The pressure at which InSb (zinc blende) reaches a chosen Poisson's ratio

The question was at which pressure the Poisson's ratio of InSb (zinc blende) comes to 0.370, within 0.005. I answered it by calculations with PBEsol in VASP. Please keep in mind that the runs are restricted to 0, 2, 4, 6 and 8 GPa.

The first run, at 0 GPa, gave 0.291. 2 GPa was tried next, because the first run, made at the end of the range of settings, gave a value that was too low and left candidates on one side only. It gave 0.323. Drawing a straight line through the last two results, one arrives at about 4.9 GPa. The closest setting available is 4 GPa, and it gave 0.348. The last two runs, joined by a straight line, suggest about 5.8 GPa. At 6 GPa, the nearest setting available, the result was 0.367. With this result the target is met within the tolerance, after four runs.